Which of 14 crystals of four elements has an entropy at 298 K of 23.39 J/(K·mol of atoms), within 0.90 J/(K·mol of atoms)? To find out, the entropy at 298 K is calculated with PET-OMAD-S in UPET for one candidate at a time.

Earlier calculations provide the volume per atom of every candidate. These values are collected in the following table.

| candidate | volume per atom (Å³) |
|---|---|
| Rb2NaRhF6 (Fm-3m) | 15.28 |
| AlGa2SbP2 (I-4m2) | 22.75 |
| ZnCd2HgS4 (P-4m2) | 23.38 |
| Ca6AsP2I3 (C2/m) | 28.95 |
| Ba2ZrTiO6 (Fm-3m) | 13.53 |
| K3NaMg4Sb4 (I4mm) | 30.18 |
| AlInHgSe4 (I-4) | 27.08 |
| LuYP2O8 (I-4m2) | 11.79 |
| AlBSbN (R3m) | 14.38 |
| LuBi2ClO4 (P4/mmm) | 16.35 |
| BaGaSiH (P3m1) | 20.00 |
| K4CdAsP (R3m) | 36.20 |
| Li2GaInTe4 (I-4) | 30.85 |
| K2Li2SeS (Imma) | 22.41 |

We know from earlier results that, within crystals of four elements, a larger volume per atom usually comes with a higher entropy at 298 K, and we let this guide the choice.

1. The search opens with BaGaSiH, which gives 27.70 J/(K·mol of atoms).
2. Too high. Following the rule of thumb, we move to a smaller volume per atom and calculate LuBi2ClO4 (16.35 Å³), which gives 27.00 J/(K·mol of atoms).
3. We are above the target, so a crystal with a smaller volume per atom comes next. For Ba2ZrTiO6, with 13.53 Å³, the value is 23.88 J/(K·mol of atoms).

Since the result falls within the tolerance, the search ends with this crystal.